The volume per atom of NiSiGe (P4/mmm) should come to 16.864 Å³ (tolerance 0.100 Å³). The share of Ni replaced by Pt is varied, and each setting is calculated with MACE-MPA-0 in MACE. We can set up runs at 0, 25, 62.5, 75 and 100 % and at no other setting.

Starting at 25 %, the calculation gives 15.559 Å³. With the value below target, the next run goes to 75 % to see the trend. It gives 16.895 Å³. That is within the tolerance of the target, so the search stops here.